A target minimum direct gap among crystals of space group Cm

r2SCAN calculations in GPAW are run on 12 crystals of space group Cm, one at a time, until one shows a minimum direct gap of 3.9 eV within 0.1 eV. The crystal structures had been relaxed with PBEsol before these calculations.

The following table gives the mean atomic mass, already known, for each candidate.

```
candidate   mean atomic mass (u)
In4AsP3                       78
In7SbAs2P4                    86
Al7SbAs2P4                    42
ScAlGaInO6                    35
Ga7SbAs2P4                    63
Ga3SbAsP                      73
AlGa2P3                       43
Sc2GaInO6                     37
AlGaIn4P6                     62
Al2GaSb2As                    74
Cd6Te5Se                     116
Al2GaN3                       28
```

In earlier results on crystals of space group Cm, the minimum direct gap was mostly smaller for those with a higher mean atomic mass. This trend guides the choice. The first calculation, for In7SbAs2P4, gives a minimum direct gap of 0.3 eV. Since the value falls short of the target, we pick Al2GaN3, with a lower mean atomic mass of 28 u. Its result is 3.9 eV. With this result, the crystal fits the target of 3.9 eV, and no further candidates are needed. The search took two runs.